The question here is at which biaxial strain in the (001) plane the Fermi velocity of InPd (CsCl type) reaches 9.262 ×10⁵ m/s, within 0.020 ×10⁵ m/s. We answer it with PBE calculations in FLEUR. The available settings for this search are 0, +1, +2 and +3 %, so the answer has to be taken from these alone.

The initial setting is +2 %, and it gives 9.078 ×10⁵ m/s.

That result is too low. To see which direction raises it, a second run is made at +1 %, giving 9.193 ×10⁵ m/s.

From a straight line through the latest two values, the target falls at roughly +0.4 %. Running the nearest setting, 0 %, gives 9.269 ×10⁵ m/s.

The run at 0 % gives 9.269 ×10⁵ m/s, which meets the target of 9.262 ×10⁵ m/s. In total, three runs were needed.